At which thickness of a film with (0001) faces does the mean nearest-neighbour distance of SiO2 (P3_221) reach 1.589 Å, within 0.001 Å? Calculations with r2SCAN in VASP answer this. Runs can only be done at 5.5, 7.3, 9.1 and 10.9 Å.

At 5.5 Å, the first value is 1.567 Å. The result of the first run, taken at an end of the available settings, is too low. This leaves the settings on one side only. With 9.1 Å, the calculation gives 1.584 Å.

The value moved toward the target without reaching it. The next run is further along, at 10.9 Å, and gives 1.589 Å. This is within the tolerance, and the search ends after three runs.